12 crystals that contain cadmium are candidates. Target effective electron mass: 0.37 mₑ, within 0.01 mₑ. Each is calculated in turn with PBEsol in VASP. Earlier calculations give the minimum direct gap of each candidate:

```json
[
  {"candidate": "Zn2CdSnO4", "structure": "Imm2", "minimum direct gap (eV)": 1.068},
  {"candidate": "Mg5Cd3S8", "structure": "P-4", "minimum direct gap (eV)": 2.363},
  {"candidate": "Zn3CdTe4", "structure": "P6_3mc", "minimum direct gap (eV)": 1.058},
  {"candidate": "AlGaCdSe4", "structure": "I-4", "minimum direct gap (eV)": 1.776},
  {"candidate": "Mg3Cd3SeS5", "structure": "Pmm2", "minimum direct gap (eV)": 0.947},
  {"candidate": "Cd4Te3Se", "structure": "P-43m", "minimum direct gap (eV)": 0.504},
  {"candidate": "Mg2Cd4Te5Se", "structure": "Pmm2", "minimum direct gap (eV)": 1.048},
  {"candidate": "Cd10Se9S", "structure": "Cm", "minimum direct gap (eV)": 0.503},
  {"candidate": "Cd3PbTe4", "structure": "R3m", "minimum direct gap (eV)": 0.975},
  {"candidate": "LiInCd2Se4", "structure": "I-42m", "minimum direct gap (eV)": 1.114},
  {"candidate": "Be4CdTe5", "structure": "I-4m2", "minimum direct gap (eV)": 1.632},
  {"candidate": "CdTeO4", "structure": "Pmn2_1", "minimum direct gap (eV)": 1.132}
]
```

In earlier results for crystals that contain cadmium, the effective electron mass is mostly larger when the minimum direct gap is larger. This is used to pick candidates.

Run 1 is Cd10Se9S, with effective electron mass at 0.05 mₑ. That is too low, so the next candidate has a larger minimum direct gap: Be4CdTe5, with 1.632 eV. It gives 0.37 mₑ. This crystal lies within tolerance of the target, and the search is complete.